The minimum direct gap of Ba2ZrTiO6 (P4/mmm) is to be brought to 2.25 eV, within 0.01 eV, by choosing the strain along [001] under uniaxial stress. Each run is an optB88-vdW calculation in CP2K 2026.2. All structures were first relaxed using r2SCAN. We may carry out runs at -2, -1, 0, +1 and +2 % and at no intermediate or additional settings.

We start at 0 % and obtain 2.33 eV. The result is too high. To find the direction a second run is needed: at −2 % it gives 2.38 eV.

The last step went the wrong way, so we go to +1 %, on the other side. It gives 2.29 eV. A linear estimate from the last two runs puts the target near +2.3 %. We take the closest setting, +2 %, and obtain 2.25 eV. That is close enough to the target, so we stop here.